## Screening crystals that contain tantalum to match a target longitudinal speed of sound

Which of 9 crystals that contain tantalum had a longitudinal speed of sound of 5.0 km/s, within 0.1 km/s? To find out, we calculated the longitudinal speed of sound of one candidate at a time, using MACE-MPA-0 in MACE 0.3.16.

To guide the search, we used the mean atomic mass, which was already known for all candidates. The table below gives it.

```
candidate           mean atomic mass (u)
Na2TaNbO6 (R-3)                    41.58
Ta2Co3Si4 (P-3m1)                  72.34
TaTeO (Cmmm)                      108.18
TiTaPb2O6 (P4/mmm)                 73.92
TaNbAsP (P3m1)                     94.94
TaSiN2 (P3m1)                      59.26
HfTiTa2Si4 (R3m)                   87.57
Ti2Ta4N3 (C2/m)                    95.73
NaLiTa2O6 (Cmmm)                   48.78
```

Among crystals that contain tantalum, a higher mean atomic mass had mostly gone together with a lower longitudinal speed of sound in earlier results. This pattern helped us decide which candidate to try.

Our first calculation was for Na2TaNbO6, which gave 6.0 km/s. We were above the target. Following the rule of thumb, we tried TiTaPb2O6, whose mean atomic mass of 73.92 u is higher. The result was 5.2 km/s. A straight line through the last two results put the target at a mean atomic mass of about 82.01 u. Of the candidates left, HfTiTa2Si4 came nearest (87.57 u), and it gave 5.0 km/s. This crystal met the target of 5.0 km/s within the tolerance, so we stopped.